For GaSe (P-6m2), the biaxial strain in the (0001) plane is sought that yields a density of 4.90 g/cm³, with a tolerance of 0.01 g/cm³. Answers are obtained from PBE+D3(BJ) calculations carried out with VASP. The available runs are restricted to settings of 0, +1.2, +2.4 and +3.6 %.

The search starts at 0 % and returns 5.06 g/cm³. The value obtained so far is too high. Since stretching a crystal usually lowers its density, the next run used +2.4 %, which gave 4.90 g/cm³. This falls within the tolerance, and the search is accordingly concluded.